Setting the mean nearest-neighbour distance of HfPdSi (Pnma) through the biaxial strain in the (001) plane

We search for the biaxial strain in the (001) plane that brings the mean nearest-neighbour distance of HfPdSi (Pnma) to 2.5285 Å ± 0.0020 Å. All runs use PET-MAD-S 1.6 in UPET. Only the settings -3, -1.5, 0, +1.5 and +3 % can be used.

We start at +1.5 %. The result is 2.5698 Å. The last result is too high, and stretching a crystal usually moves its atoms apart. The next setting is -1.5 %. It yields 2.5439 Å. A linear estimate from the last two runs puts the target near -3.3 %. We run at -3 %, the closest setting, and get 2.5275 Å. That is close enough to 2.5285 Å. No further runs are needed.

The full list of runs is given below, in run order.

| strain (%) | mean nearest-neighbour distance (Å) |
|---|---|
| 1.5 | 2.5698 |
| -1.5 | 2.5439 |
| -3 | 2.5275 |